To determine the biaxial strain in the (111) plane at which Fe5Mo3 (Im-3m) attains a density of 9.24 g/cm³, within 0.02 g/cm³, a series of SevenNet-l3i5 calculations was carried out in SevenNet 0.13.0. Only the settings 0, +1.2, +2.4 and +3.6 % can be examined, as the runs are restricted to these values.

Starting at +3.6 %, the calculation gives 8.93 g/cm³.

Because stretching a crystal usually lowers its density, a result that is too low points to the side of the range where +1.2 % lies, and the run at that setting gave 9.23 g/cm³.

This is close enough to the target of 9.24 g/cm³, and the search ended after two runs.